Sc6InSnC2 (Fm-3m): the strain along [110] under uniaxial stress required for a prescribed uniaxial stress

For Sc6InSnC2 (Fm-3m), we searched for the strain along [110] under uniaxial stress yielding a uniaxial stress of 4.04 GPa within 0.40 GPa, with each run calculated at the MACE-MPA-0 level in MACE. Runs can be carried out only at -2, -1, +1 and +2 %, with no intermediate settings.

The first run, at −1 %, gives −2.07 GPa. So far the value is too low. It is known that more stretching needs more tensile stress, and the search therefore continues with +1 %, for which we obtain 1.95 GPa. A straight line through the last two runs reaches the target at about +2.0 %. The nearest available setting is +2 %, which gives 3.77 GPa. This value is within the tolerance, so the search ends after three runs.